Which of 12 crystals that contain ruthenium has a formation energy of -0.8034 eV/atom, within 0.0400 eV/atom? The formation energy is calculated for one candidate at a time with vdW-DF-C09 in SIESTA.

Before the search begins, the volume per atom of each candidate is taken from earlier calculations and listed in the table that follows.

```
candidate             volume per atom (Å³)
Ni2PdRu2Si10 (R3m)                    14.7
CoNi2Ru2Si10 (R3m)                    13.9
RuSO (Cmmm)                           13.5
Ba2TaRuO6 (Fm-3m)                     13.1
Ti5Ru3 (P4/mmm)                       14.7
NiRuBi2 (P-3m1)                       20.2
RuO2 (Pa-3)                            9.4
RuO2 (rutile)                         10.4
CoPtRu2Si8 (R3m)                      14.8
Ni2PtRu2Si10 (R3m)                    14.7
Al8CoNiRh2Ru4 (Cmmm)                  13.0
Al8CoRh2IrRu4 (Cmmm)                  13.2
```

Previous results for crystals that contain ruthenium point to a common trend, in which candidates with a larger volume per atom mostly have a higher formation energy. This trend is used to pick the next candidate.

For the first candidate, Ba2TaRuO6, the calculation gives -2.9455 eV/atom. The last result falls short of the target, so NiRuBi2 is calculated next, with a larger volume per atom of 20.2 Å³. It gives 0.2879 eV/atom. The result is above the target. The search therefore moves to a crystal with a smaller volume per atom, CoPtRu2Si8 (14.8 Å³), which gives -0.3520 eV/atom. Since the value is too high, a candidate with a smaller volume per atom is chosen next. This is Al8CoRh2IrRu4, whose volume per atom is 13.2 Å³, and its result is -0.7770 eV/atom. With this result inside the tolerance, the crystal is identified, and the workflow stops after four runs.